Search over pressure for a target density of GeSn3O8 (I-42m)

For GeSn3O8 (I-42m), the pressure was sought at which the density equalled 6.95 g/cm³ to within 0.05 g/cm³. The density was calculated with rigid-ion Morse using LAMMPS 22 Jul 2025. The calculations were restricted to 0, 5, 10 and 15 GPa, and no other settings were available.

At 0 GPa, the initial calculation yielded 6.86 g/cm³.

The current value was too low, and because pressure raises the density, the search turned to the side this implied. At 5 GPa the result was 7.09 g/cm³.

The search ended without a setting inside the tolerance. Results at the adjacent settings 0 GPa and 5 GPa bracketed the target of 6.95 g/cm³, with 0 GPa the closer at 6.86 g/cm³. Interpolating linearly, the target would have been reached at roughly 2.0 GPa.